The pressure at which AgAu4Pd (P-6m2) reaches a chosen lattice parameter a

Using PBEsol as run in SIESTA, calculations are performed for AgAu4Pd (P-6m2) at several values of the pressure until its lattice parameter a lies within 0.005 Å of 4.618 Å. The calculations are possible at the settings 0, 3, 6, 9 and 12 GPa and at no others.

At 12 GPa, the first run gives a value of 4.516 Å. Pressure usually shortens the lattice parameters, as is known from physics. With the current value too low, this fixes the side on which the next setting lies, and 6 GPa was therefore run. Its result was 4.560 Å.

By a linear estimate from the two most recent runs, the target lies at about −1.9 GPa. The calculation at the nearest available setting, 0 GPa, gives 4.615 Å. This result lies close enough to the target, so no further runs are needed.